Runs with PBE in Quantum ESPRESSO 7.5 search for the strain along [010] under uniaxial stress that brings the volume per atom of MnCrSi2 (P2_1) to 12.05 Å³, within 0.01 Å³. The available settings are 0, +1, +2 and +3 %, and nothing in between can be run.

Starting at 0 % yields 11.92 Å³. So far the result is too low, and stretching a crystal usually gives it more volume. That points to +1 %, which gives 11.98 Å³. The last two results, joined by a straight line, point to about +2.2 %. At +2 %, the closest setting, the value is 12.05 Å³. Close enough to 12.05 Å³. The search stops after three runs.